### The share of Ti replaced by Hf that gives Ti3VO8 (Cm) a chosen transverse speed of sound

At what share of Ti replaced by Hf does Ti3VO8 (Cm) have a transverse speed of sound of 3.38 km/s, within 0.10 km/s? SevenNet-0 runs in SevenNet are used to find out. Runs are possible only at 0, 33.3, 66.7 and 100 %.

At 0 %, the first result is 3.69 km/s.

Already at an end of the range, the first run gave a value that is too high. That leaves settings on one side only. Next is 33.3 %, which gives 3.15 km/s. Between 0 % and 33.3 %, two neighbouring settings, the result passes 3.38 km/s. Neither is close enough. 33.3 % is nearest, with 3.15 km/s. By a straight line, the target would be reached at about 19 %.